### Crystals that contain germanium: looking for a chosen band gap

This search covers 13 crystals that contain germanium. The goal is a band gap of 1.96 eV within 0.05 eV, and we calculate candidates one at a time using HSE06@PBE in GPAW. Before these calculations, all structures were relaxed with rVV10.

Below is the mean atomic mass for all candidates, known before the search starts.

```json
[
  {"candidate": "GeSnBr4", "structure": "P4/nmm", "mean atomic mass (u)": 85.16},
  {"candidate": "GeSn3O4", "structure": "Cm", "mean atomic mass (u)": 61.59},
  {"candidate": "InGe2SbTe5", "structure": "P3m1", "mean atomic mass (u)": 113.32},
  {"candidate": "Ge4Sn4TeSe7", "structure": "Pm", "mean atomic mass (u)": 90.36},
  {"candidate": "Ge4Sn4Te9S3", "structure": "P1", "mean atomic mass (u)": 100.50},
  {"candidate": "Ge4Sn2Pb2SeS7", "structure": "Cm", "mean atomic mass (u)": 77.86},
  {"candidate": "ZnGe2SnO4", "structure": "Pmm2", "mean atomic mass (u)": 49.17},
  {"candidate": "ZnGeSn2O4", "structure": "P4/nmm", "mean atomic mass (u)": 54.93},
  {"candidate": "Ge2SnPbSe3S", "structure": "Cm", "mean atomic mass (u)": 92.52},
  {"candidate": "Ge2SeS", "structure": "Pmn2_1", "mean atomic mass (u)": 64.07},
  {"candidate": "GeSnSe2", "structure": "Pmc2_1", "mean atomic mass (u)": 87.32},
  {"candidate": "GeSnS2", "structure": "Pmc2_1", "mean atomic mass (u)": 63.86},
  {"candidate": "Ge2SnPbSe2S2", "structure": "Pm", "mean atomic mass (u)": 86.65}
]
```

Earlier results for crystals that contain germanium show that those with a higher mean atomic mass mostly have a smaller band gap, which helps choose where to look next.

1. First up is GeSnSe2, with a band gap of 1.15 eV.
2. Below the target. ZnGeSn2O4 has a lower mean atomic mass, 54.93 u, and gives 1.56 eV.
3. Too low a value calls for a lower mean atomic mass. The candidate ZnGe2SnO4, with 49.17 u, is calculated next and gives 1.99 eV.

This is the crystal we were looking for, so the search stops here.